# Finding the biaxial strain in the (0001) plane at which Si7SnC8 (P3m1) reaches a given strain normal to the plane

Consider Si7SnC8 (P3m1). Calculations with PBEsol in the unnamed code are used to find the biaxial strain in the (0001) plane at which its strain normal to the plane equals 0.42 %, to within 0.06 %. We are restricted to the settings -2.4, -1.2, +1.2 and +2.4 %, and no other runs can be performed.

The first run, at +2.4 %, gives -0.55 %. At this stage the value is too low. It is known that a crystal that is stretched in a plane usually gets thinner across it, and so the setting +1.2 % should bring the value closer to the target. The run gives -0.28 %.

A linear estimate from the last two points puts the target at roughly -1.9 %, so the next run is at -2.4 %, the nearest setting we can use. It yields 0.60 %. The straight line through the two latest runs meets the target at about -1.7 %. Taking the nearest available setting, -1.2 %, we find 0.29 %. The target of 0.42 % falls between the results for -2.4 % and -1.2 %, two neighbouring settings, and neither of these results lies within the tolerance. The nearer is -1.2 %, at 0.29 %. If the result changed linearly between the two settings, the target would be reached at about -1.7 %.